### Which share of S replaced by Te gives Mg2ZnHgS4 (I-42m) the Young's modulus we want?

At which share of S replaced by Te does the Young's modulus of Mg2ZnHgS4 (I-42m) reach 44.61 GPa, within 0.90 GPa? We answer this with PBEsol calculations in the unnamed code. The available runs cover 0, 25, 50, 75 and 100 %, and no other settings.

We start at 25 % and get 49.77 GPa.

We are above the target. To find out which direction helps, we run at 0 % as well, which gives 55.45 GPa.

Fitting a straight line through the last two runs gives about 48 % for the target. The next run is therefore at 50 %, the nearest available setting, and gives 44.58 GPa.

This is within the tolerance, so the search ends here.